# Finding the biaxial strain in the (001) plane that gives In4AsP3 (Cm) the wanted minimum direct gap

At what biaxial strain in the (001) plane does the minimum direct gap of In4AsP3 (Cm) come to 0.638 eV (within 0.009 eV)? To find out, we ran r2SCAN calculations in VASP. Only a fixed set of settings is available for runs, namely 0, +0.5, +1 and +1.5 %.

Starting at 0 %, we get 0.815 eV. With the first run at one end of the range and its value too high, the remaining choices all lie on one side. Running +1 % gives 0.706 eV.

A straight line through the last two runs reaches the target at about +1.62 %. The nearest available setting is +1.5 %, which gives 0.640 eV. The target of 0.638 eV is met within the tolerance, and the search ends here.